Here the task is to find, among 11 crystals with the rock-salt structure, a crystal whose bulk modulus is 55.2 GPa, with a tolerance of 5.0 GPa. Each candidate is calculated separately with PBE+D3(BJ), running VASP.

Here is the mean nearest-neighbour distance of each candidate, as found in earlier calculations.

| candidate | mean nearest-neighbour distance (Å) |
|---|---|
| SbTe | 3.1183 |
| InTe | 3.0930 |
| CuO | 2.1027 |
| GaS | 2.6011 |
| InSe | 2.9203 |
| SrO | 2.5796 |
| InN | 2.3349 |
| ZnSe | 2.6469 |
| GaSe | 2.7269 |
| LaAs | 3.0607 |
| GaAs | 2.6587 |

Among crystals with the rock-salt structure, a larger mean nearest-neighbour distance has mostly gone with a lower bulk modulus in earlier results, so I let that steer the search. I start with GaSe, whose bulk modulus comes out at 66.5 GPa. Too high, then. I move to InSe, whose mean nearest-neighbour distance is larger at 2.9203 Å, and get 56.5 GPa. That meets the target 55.2 GPa within the tolerance, so the search ends with this crystal.